Which of 14 crystals that contain zinc has a band gap of 2.0 eV, within 0.1 eV? The band gap is calculated with PBE+D3(BJ) in GPAW 26.7.0, one candidate at a time. All structures come from an earlier relaxation with PBEsol.

Already known for all candidates is the mean atomic mass, listed here:

| candidate | structure | mean atomic mass (u) |
|---|---|---|
| MgZn4O5 | P6_3mc | 36.58 |
| Na2ZnSnO4 | P-1 | 36.76 |
| Sr3Zn6Sb3As2P | P31m | 80.08 |
| Zn6BeHgS8 | P3m1 | 53.65 |
| Zn2CdP2 | P-42m | 61.02 |
| ZnHgSe2 | P3m1 | 105.98 |
| MgZnO2 | P-4m2 | 30.42 |
| MgZn3Te4 | I-42m | 91.36 |
| ZnCd7Se8 | P3m1 | 92.75 |
| ZnGeAs2 | I-42d | 71.96 |
| Mg2Zn3CdS6 | P3m1 | 45.79 |
| ZnS | zinc blende | 48.72 |
| Zn2TeSe | P3m1 | 84.33 |
| ZnCdHgS3 | P3m1 | 79.09 |

For crystals that contain zinc, mean atomic mass and band gap mostly move in opposite directions in earlier results. A higher mean atomic mass thus points to a smaller band gap. This rule is limited to crystals that contain zinc. ZnCdHgS3 is calculated first and gives 0.6 eV. This is too low. The next candidate should have a lower mean atomic mass. Na2ZnSnO4, at 36.76 u, gives 2.0 eV. This crystal meets the target. No further candidates are needed.